Setting the transverse strain of NiPtRu2 (P4/mmm) by adjusting the strain along [100] under uniaxial stress

Question: at which strain along [100] under uniaxial stress does the transverse strain of NiPtRu2 (P4/mmm) reach 0.436 %, within 0.080 %? Calculations with PET-OMat-S in UPET 0.3.1 answer it. The only available settings are -2.4, -1.2, +1.2 and +2.4 %.

At -2.4 %, the first run gives 0.834 %.
The value so far is too high. Since a crystal that is stretched in one direction usually shrinks across it, the next run uses +1.2 %, which gives -0.380 %.
A straight line through the two latest runs hits the target at about -1.2 %. At -1.2 %, the nearest available setting, the result is 0.406 %.
With this result inside the tolerance, the search is complete.

In order of execution, the runs described above were:

```
strain (%)  transverse strain (%)
-2.4                        0.834
1.2                        -0.380
-1.2                        0.406
```